Using PET-OMat-S in UPET 0.3.1, we calculate the transverse strain of Hf3TiW8 (R3m) at several settings of the strain along [0001] under uniaxial stress, looking for the one that gives 0.47 % within 0.05 %. Runs are available at -1.6, -0.8, +0.8 and +1.6 % and at no other settings.

Starting at +1.6 %, the calculation returns -0.46 %. A value that is too low can be corrected with some basic physics: a crystal that is stretched in one direction usually shrinks across it. So we move to +0.8 %. This gives -0.24 %. Drawing a straight line through the last two results, we expect the target near -1.78 %. We run at -1.6 %, the closest setting we can use, and get 0.49 %. This is within the tolerance of the target, so the search ends here after three runs.